Finding the biaxial strain in the (0001) plane that gives Ta4RuS8 (P-3m1) a set mean nearest-neighbour distance

The task was to find the biaxial strain in the (0001) plane that brought the mean nearest-neighbour distance of Ta4RuS8 (P-3m1) to 2.449 Å, within 0.002 Å. Calculations were done with PBE+D3(BJ) in GPAW 26.7.0. Runs were possible only at -1.5, 0, +1.5 and +3 %.

The first run, at +3 %, gave 2.474 Å.

0 % came next and gave 2.450 Å. It was chosen because the value had been too high and stretching a crystal usually moves its atoms apart.

This met the target of 2.449 Å within the tolerance after two runs in total.